**Finding the pressure that gives ReMoSe4 (P-6m2) the lattice parameter c we want**

We run GPAW 26.7.0 with PBE+D3(BJ) on ReMoSe4 (P-6m2) and change the pressure until the lattice parameter c lands on 12.403 Å, within 0.020 Å. We can only run calculations at 0, 1.5, 3 and 6 GPa, so those are the settings we have to work with.

The first run, at 0 GPa, gives 12.631 Å. Right now we are too high. Here the physics helps: pressure usually shortens the lattice parameters. That points us to 1.5 GPa, which gives 12.473 Å.

We're heading the right way and need to go further, so we run 6 GPa and get 12.175 Å. If we draw a straight line through the last two points, it reaches the target near 2.6 GPa. We run the closest available setting, 3 GPa, and get 12.351 Å. No setting does the job. The neighbours 1.5 GPa and 3 GPa bracket 12.403 Å, but both miss the tolerance. Of the two, 3 GPa gets nearest, with 12.351 Å. Interpolating linearly between them, we would hit 12.403 Å at about 2.4 GPa.